Biaxial strain in the (0001) plane required for a target band gap in Ge3N4 (P31c)

Question: at which biaxial strain in the (0001) plane does the band gap of Ge3N4 (P31c) reach 4.286 eV, within 0.060 eV? The answer is obtained from PBE0 calculations in VASP 6.6.1. All structures had been relaxed with LDA before these calculations. Calculations are available only at 0, +1.5, +3 and +4.5 %.

An initial calculation at 0 % gives 4.657 eV. The value from the first run, taken at the outermost setting, was too high. This left one side of the range open, and +1.5 % was tried next, with the result 4.283 eV. This meets the target within the tolerance. No further runs were made. Interpolation between the runs puts the exact value of 4.286 eV at about +1.49 %.